The substitution energy of 15 germanium-doped crystals is to be calculated with PBEsol in VASP, one candidate at a time, until one meets 0.900 eV within 0.100 eV. The table below gives the distance to the site's neighbours of each candidate, taken from earlier calculations.

| candidate | crystal structure | defect | mean distance to neighbours (Å) |
|---|---|---|---|
| Al3B5N8 | Cm | Ge-doped, cell of 32 atoms | 1.88 |
| Na3Bi | Fm-3m | Ge-doped, cell of 32 atoms | 3.18 |
| Si4SnC5 | Cm | Ge-doped, cell of 30 atoms | 1.98 |
| Si3SnO8 | C2 | Ge-doped, cell of 24 atoms | 1.74 |
| Zr3Si3N8 | R3 | Ge-doped, cell of 28 atoms | 2.38 |
| ScGaBi2O6 | R3 | Ge-doped, cell of 40 atoms | 2.25 |
| CoNi3Si2 | Pmc2_1 | Ge-doped, cell of 24 atoms | 2.43 |
| Al4GaSb4P | R3m | Ge-doped, cell of 40 atoms | 2.63 |
| TiSb2 | I4/mcm | Ge-doped, cell of 24 atoms | 2.84 |
| CaMg2Bi2 | P-3m1 | Ge-doped, cell of 30 atoms | 2.87 |
| Li6Tl5Cd | P3m1 | Ge-doped, cell of 36 atoms | 3.06 |
| TiTaAl12Mo2 | I4/mmm | Ge-doped, cell of 32 atoms | 2.76 |
| InAg6Sn | P4/mmm | Ge-doped, cell of 32 atoms | 2.90 |
| Al5InN6 | P3m1 | Ge-doped, cell of 48 atoms | 1.88 |
| SiN2 | Pa-3 | Ge-doped, cell of 24 atoms | 1.97 |

Among germanium-doped crystals, a larger distance to the site's neighbours has mostly gone with a lower substitution energy in earlier results, which helped direct the search. Starting with Ge-doped Si4SnC5, the calculated substitution energy is 1.263 eV. This is too high, so a crystal with a larger distance to the site's neighbours comes next: Ge-doped ScGaBi2O6, whose distance to the site's neighbours is 2.25 Å. It gives 1.171 eV. The straight line through the last two points reaches the target at a distance to the site's neighbours near 3.05 Å, and Ge-doped Li6Tl5Cd, whose distance to the site's neighbours of 3.06 Å is closest among those left, yields 0.077 eV. A straight line through the last two results puts the target at a distance to the site's neighbours of about 2.45 Å. Of the remaining candidates, Ge-doped CoNi3Si2 comes closest (2.43 Å), and it gives 0.917 eV. This is the crystal that was sought, and the search ends here.